Finding a target formation energy among crystals that contain calcium

Goal: a formation energy of -0.8472 eV/atom, within 0.1000 eV/atom. Candidates: 8 crystals that contain calcium. Method: revTPSS in VASP 6.6.1, one candidate per run. From earlier calculations, the volume per atom of each candidate is known:

| candidate | volume per atom (Å³) |
|---|---|
| SrCaO2 (P4/mmm) | 15.78 |
| CaO (rock salt) | 14.06 |
| CaF2 (fluorite) | 13.67 |
| CaGe2 (CdI2 type) | 22.89 |
| CaAgAs (P-62m) | 21.06 |
| Ca2MgP2O8 (R-3m) | 11.07 |
| Ca3Al (Fm-3m) | 30.90 |
| CaPb3 (Cu3Au type) | 29.25 |

Among crystals that contain calcium, earlier results link volume per atom and formation energy: those with a larger volume per atom mostly have a higher formation energy. This helps us pick. The first candidate is CaPb3. Its formation energy comes out at -0.3558 eV/atom. Too high. We move to a smaller volume per atom and pick CaGe2, whose volume per atom is 22.89 Å³. This gives -0.5444 eV/atom. From a straight line through the two most recent points, a volume per atom of about 12.68 Å³ is expected to meet the target. Among those left, CaF2 (13.67 Å³) is nearest, and its result is -3.9280 eV/atom. A straight line through the last two results puts the target at a volume per atom of about 22.06 Å³. Of the remaining candidates, CaAgAs comes nearest (21.06 Å³). It gives -0.8067 eV/atom. This is the crystal we wanted. It took four runs.